Runs with LDA in GPAW are used to determine the pressure at which Hf (hcp) has a change in volume per atom of -4.61 %, within 0.20 %. The settings open to calculation are limited to 1.5, 3, 4.5 and 6 GPa.

The initial calculation, at 3 GPa, returns -2.34 %. As the result is too high and the direction is not yet known, a further run is made at 1.5 GPa. This gives -1.20 %.

A straight line through the last two runs reaches the target at about 6.0 GPa. The nearest available setting is 6 GPa, which gives -4.47 %. The result is within the tolerance, and no further runs are needed.